Matching a desired minimum direct gap within a set of crystals that contain oxygen

The task is to find, among 9 crystals that contain oxygen, a crystal whose minimum direct gap is 5.92 eV, allowing a deviation of 0.20 eV. We calculate the candidates one after another with revPBE+D3(BJ) in Quantum ESPRESSO 7.5. The geometry of each crystal was fixed in advance by a relaxation with PBE.

The table below gives the mean atomic mass of each candidate, which is known in advance.

| candidate | structure | mean atomic mass (u) |
|---|---|---|
| GaSbO4 | P3_121 | 42.6 |
| CsBe2BO3F2 | R32 | 27.5 |
| MgZnO2 | P-6m2 | 30.4 |
| MgGeO3 | R-3 | 29.0 |
| CaGa2Si2O8 | P-3c1 | 28.0 |
| SiO2 | I-42d | 20.0 |
| NaBe2BO3F2 | R32 | 15.3 |
| KBe2BO3F2 | R32 | 17.1 |
| SiO2 | rutile | 20.0 |

For crystals that contain oxygen, earlier results suggest a simple rule: where the mean atomic mass is higher, the minimum direct gap is mostly smaller. We let this rule guide the search. For the first run we choose KBe2BO3F2, and obtain 6.40 eV. This is too high, so we next choose a crystal with a higher mean atomic mass: SiO2 (I-42d), whose mean atomic mass is 20.0 u. It gives 5.97 eV. This crystal therefore meets the target of 5.92 eV, and the search is complete. It took two runs.